For BaSb2O6 (P-31m), the question is which biaxial strain in the (11-20) plane gives a mean nearest-neighbour distance of 2.077 Å within 0.002 Å. Each run is a PET-MAD-S 1.6 calculation in UPET. Calculations are available only at -3.6, -2.4, -1.2 and 0 %.

A first calculation at 0 % yields 2.082 Å.

The last result is too high. As stretching a crystal usually moves its atoms apart, the next candidate is −2.4 %, whose run gives 2.066 Å.

A linear estimate through the last two points gives about −0.7 %, so the next run is at −1.2 %. It yields 2.074 Å.

No available setting meets the target. The neighbouring settings −1.2 % and 0 % bracket 2.077 Å, yet both results fall outside the tolerance. Setting −1.2 % comes closest with 2.074 Å, and linear interpolation places the target near −0.7 %.